Identification of a crystal with a specified longitudinal speed of sound among crystals of space group Pm

This record covers a search among 15 crystals of space group Pm for a longitudinal speed of sound of 7.978 km/s within 0.200 km/s. The longitudinal speed of sound of each candidate was calculated individually, using r2SCAN in the unnamed plane-wave code. The table below records the volume per atom of each candidate, as obtained in earlier calculations.

| candidate | volume per atom (Å³) |
|---|---|
| Ga3InAs2P2 | 22.81 |
| In2AsP | 27.09 |
| Ni3PtSi4 | 12.72 |
| Si7Pb | 22.11 |
| SiGe2SnO8 | 9.57 |
| PdPt3Si4 | 15.00 |
| AlInBiAs | 30.06 |
| Al3In3SbAs2P3 | 25.10 |
| BaNa4SrCd2Sb4 | 30.51 |
| Si7Ge | 20.43 |
| Ga3AlN4 | 11.13 |
| NiPt3Si4 | 14.30 |
| Si7Sn | 21.73 |
| Si3GeSn2N8 | 12.59 |
| Sc3AlN4 | 12.58 |

Among crystals of space group Pm, earlier data showed volume per atom and longitudinal speed of sound mostly moving in opposite directions: a larger volume per atom usually meant a lower longitudinal speed of sound. Candidates were picked accordingly.

NiPt3Si4 was calculated first. Its longitudinal speed of sound came out at 5.224 km/s.

Too low. The next candidate, SiGe2SnO8, had a smaller volume per atom (9.57 Å³) and gave 8.563 km/s.

Drawing a straight line through the last two points gave a volume per atom of about 10.40 Å³. Ga3AlN4, with 11.13 Å³, was nearest among those left and yielded 8.111 km/s.

The requirement was met, and no further crystals were examined.